Which of 11 crystals that contain nitrogen has a volume per atom of 9.89 Å³, within 0.30 Å³? The volume per atom is calculated for one candidate at a time with CHGNet 0.3.0 in the chgnet package.

For all candidates, the mean atomic mass is available in advance, as follows.

```
candidate   structure  mean atomic mass (u)
BN          rock salt                    12
W4Mo3N7         P-6m2                    80
In2PN            P3m1                    69
MgSiN2           R-3m                    20
Sc3In2N5         R-3m                    43
GaN         NiAs type                    42
Ti5CN4           Immm                    31
ScInN2         P4/mmm                    47
ZrWSiN            R3m                    79
Al2Ga4P3N3       P3m1                    39
Ge2N2O             Cc                    38
```

For crystals that contain nitrogen, previous results indicate that the volume per atom is mostly larger where the mean atomic mass is higher. The choice of candidates is guided accordingly.

Sc3In2N5 is calculated first. Its volume per atom is 12.07 Å³. Since the value exceeds the target, the next candidate has a lower mean atomic mass. This is Ti5CN4 (31 u), which yields 9.70 Å³. This crystal therefore meets the requirement, and the search concludes after two runs.